This search covers 11 crystals that contain zinc. We seek a minimum direct gap of 2.17 eV within 0.10 eV. Each candidate is calculated in turn with AM05 in SIESTA. We used structures relaxed with r2SCAN.

The known mean atomic masses of the candidates are as follows.

| candidate | mean atomic mass (u) |
|---|---|
| Zn6Al3GaO12 (Cm) | 33 |
| ZnPt3O6 (Cmmm) | 75 |
| Sc3ZnGaCdO8 (R3m) | 36 |
| ZnGaIn3CdO8 (R3m) | 51 |
| MgZn2O3 (I4/mmm) | 34 |
| Zn2Cd3Se2S3 (R3m) | 72 |
| Zn5TeSe4 (I-4m2) | 77 |
| Zn3Al2SnO8 (Cm) | 35 |
| HfZnN2 (I4_1/amd) | 68 |
| ZnSnO2 (I-42d) | 54 |
| ZnCd5Se3S3 (P3m1) | 80 |

Among crystals that contain zinc, those with a higher mean atomic mass mostly have a smaller minimum direct gap, according to earlier results. The search uses this trend.

For Zn2Cd3Se2S3, the first candidate, the minimum direct gap is 0.89 eV.

Since this is too low, a crystal with a lower mean atomic mass is taken next: Sc3ZnGaCdO8, with a mean atomic mass of 36 u, which gives 2.73 eV.

A linear estimate from the last two results points to a mean atomic mass near 47 u. The closest remaining candidate is ZnGaIn3CdO8 (51 u). Its result is 1.28 eV.

We report a negative result. Based on the data and the selection rule, the sought crystal should have a mean atomic mass from 36 u to 51 u. The remaining candidates all lie outside this interval. Sc3ZnGaCdO8 came closest, with 2.73 eV.